The task is to find, among 10 crystals of space group P1, a crystal whose effective electron mass is 0.62 mₑ within 0.05 mₑ. I run PBEsol in VASP 6.6.1 for one candidate after another.

The table below lists the minimum direct gap of each candidate, taken from earlier calculations.

| candidate | minimum direct gap (eV) |
|---|---|
| ZrTi3O8 | 2.569 |
| ZrHf2Ge3N8 | 2.311 |
| AlGaIn2Te6 | 0.597 |
| Si2Bi3PO14 | 0.680 |
| Si11GeN16 | 4.361 |
| AlGaIn2S6 | 1.447 |
| Zn2HgS3 | 1.014 |
| Zn4Si2GeSnN8 | 1.885 |
| Si2As3PO14 | 2.692 |
| Ge2PbTe2Se | 0.577 |

Earlier results for crystals of space group P1 show that those with a larger minimum direct gap mostly have a larger effective electron mass. I use this to choose the next candidate.

1. The first candidate is Si2As3PO14, and its effective electron mass comes out as 0.49 mₑ.
2. The result is below the target. I therefore choose Si11GeN16, with a larger minimum direct gap of 4.361 eV, and get 0.62 mₑ.

So this crystal is the one I wanted, and I stop here.